The target is a mean nearest-neighbour distance of 1.8438 Å for SiGe3O8 (Immm), with a tolerance of 0.0010 Å. The strain along [100] under uniaxial stress is varied, and each setting is calculated with PBE in GPAW. Only the values -3.6, -2.4, -1.2 and 0 % can be sampled in the calculations.

The starting point is 0 %. It gives 1.8513 Å. The last value was too high. It is known that stretching a crystal usually moves its atoms apart. This points to −2.4 % as the next setting. The run gave 1.8339 Å. A straight line through the last two runs reaches the target at about −1.0 %. The nearest available setting is −1.2 %, which gives 1.8438 Å. The value is within the tolerance. No further runs are needed. The search took three runs.